**Search over biaxial strain in the (0001) plane for a chosen in-plane stress of Cd5SeS4 (R3m)**

The question was at which biaxial strain in the (0001) plane the in-plane stress of Cd5SeS4 (R3m) would be -0.75 GPa, with a tolerance of 0.10 GPa. It was answered by runs with PBEsol in VASP 6.6.1. The runs were restricted to the following settings: -1, -0.5, +0.5 and +1 %.

The run at +1 % came first and gave 0.96 GPa.

The result up to this point was too high. Because more stretching needs more tensile stress, the setting was changed to -0.5 %. This gave -0.48 GPa.

The straight line through the two most recent results crossed the target near -0.78 %. At -1 %, the nearest available setting, the result was -0.97 GPa.

The search ended without a matching setting. Between -1 % and -0.5 %, which were adjacent, the results bracketed -0.75 GPa without either lying within the tolerance. The nearest value, -0.97 GPa, belonged to -1 %. A straight line through both results crossed -0.75 GPa near -0.78 %.

A record of all runs, kept in the order in which they were made, follows.

| strain (%) | in-plane stress (GPa) |
|---|---|
| 1 | 0.96 |
| -0.5 | -0.48 |
| -1 | -0.97 |